# Looking through crystals that contain strontium for a given effective electron mass

Which of these 8 crystals that contain strontium has an effective electron mass of 0.119 mₑ, within 0.010 mₑ? We find out by running PBE+D3(BJ) in SIESTA on one candidate at a time. Earlier calculations already give the band gap of each candidate, so we list them here.

| candidate | band gap (eV) |
|---|---|
| KSr2AsCl2 (P-6m2) | 0.721 |
| SrLi2SnS4 (I-42m) | 2.291 |
| KSr2AsBr2 (P-6m2) | 0.815 |
| K5Sr2As3 (I4/mmm) | 0.364 |
| SrLa4HgSe8 (I-4) | 0.685 |
| BaSr2Sn3O9 (P-3m1) | 0.481 |
| Ba2SrSn3O9 (P-3m1) | 0.298 |
| SrF2 (fluorite) | 6.935 |

Here the band gap helps us. For crystals that contain strontium, earlier results show that a larger band gap mostly means a larger effective electron mass, so we pick candidates accordingly.

We try KSr2AsBr2 first and find 0.243 mₑ. That is too high, so we pick a crystal with a smaller band gap: Ba2SrSn3O9, at 0.298 eV, which gives 0.116 mₑ. So this is the crystal we are looking for, and we stop after two runs.